The density of crystals that contain tin: looking for a match

Using PBEsol in VASP 6.6.1, we calculate the density of 11 crystals that contain tin, one at a time, until we find one at 9.2 g/cm³ within 0.2 g/cm³. The following table gives the known mean atomic mass for every candidate.

| candidate | structure | mean atomic mass (u) |
|---|---|---|
| K2SnBr6 | Fm-3m | 75.15 |
| Ba3CdSn4O12 | Pmm2 | 59.56 |
| CoAg2Sn2 | P-6m2 | 102.42 |
| ZnAg6Sn | Pmm2 | 103.91 |
| Si3SnO8 | P-4 | 27.58 |
| MgZnSn4O10 | Amm2 | 45.28 |
| TiNbSn2O6 | P4/mmm | 47.42 |
| HfAu2Sn | Heusler | 172.78 |
| Si6GeSnO16 | Immm | 25.66 |
| Li2Sn2O5 | Ccc2 | 36.81 |
| SrAg2Sn2 | I4/mmm | 108.16 |

When choosing among crystals that contain tin, it helps that a higher mean atomic mass has mostly gone with a higher density in earlier results for such crystals. We let this guide the search. We begin with Li2Sn2O5, which gives 4.0 g/cm³. That is too low, so next we take a crystal with a higher mean atomic mass: ZnAg6Sn, whose mean atomic mass is 103.91 u. It gives 10.1 g/cm³. Joining the last two results with a straight line points to a mean atomic mass of about 94.01 u. Among the remaining crystals, CoAg2Sn2 is closest with 102.42 u. It yields 9.3 g/cm³. With that, this crystal meets the target of 9.2 g/cm³, and no further candidates need checking.